The Debye temperature of crystals of space group P3m1: a screening for a specified value

The question is which of 11 crystals of space group P3m1 has a Debye temperature of 312 K, within 10 K. The Debye temperature is calculated for one candidate at a time with r2SCAN in the unnamed plane-wave code.

The table below lists the volume per atom of each candidate, as obtained in earlier calculations.

```
candidate   volume per atom (Å³)
GaIn2As2P                  25.67
AlCuPt2                    14.19
Hf2TiC2N                   11.49
Mg3TeSeS                   27.34
SrCeO3                     15.34
MgSnN2                     14.03
SiC7                        6.81
TiAl2Mo3C2                 13.29
AlIn3N4                    14.27
TaMoN                      12.84
Zn3Te2Se                   26.60
```

Earlier results show a trend for crystals of space group P3m1: those with a larger volume per atom mostly have a lower Debye temperature. Candidates are chosen with this in mind. The first candidate is Hf2TiC2N, with a calculated Debye temperature of 624 K. This is above the target, so a crystal with a larger volume per atom is taken next. The choice is SrCeO3, whose volume per atom is 15.34 Å³, and it gives 318 K. The crystal thus meets the target of 312 K, and the search concludes.